The aim of this search is to find which of 9 crystals of space group P-43m has a volume per atom of 10.1 Å³, within 0.4 Å³. The volume per atom is calculated for one candidate at a time with PET-OMAD-S in UPET.

The table below gives the known mean atomic mass for every candidate.

```
candidate    mean atomic mass (u)
Sc4Ni3PdSb4                  79.1
AlB3Sb4                      68.3
Si3GeC4                      25.6
Al3BN4                       18.5
Ga4Sb3P                      84.4
Ga3BN4                       34.5
B4Sb3As                      60.4
Ge3C5                        34.7
In3BN4                       51.4
```

For crystals of space group P-43m, a higher mean atomic mass has mostly been accompanied by a larger volume per atom in earlier results. This relation is used to direct the search.

The first candidate is In3BN4, whose volume per atom comes out as 12.4 Å³.

Because the result is too high, a candidate with a lower mean atomic mass followed, namely Ge3C5 with 34.7 u. The calculated value is 10.1 Å³.

This identifies the crystal sought, and no further candidates need to be examined.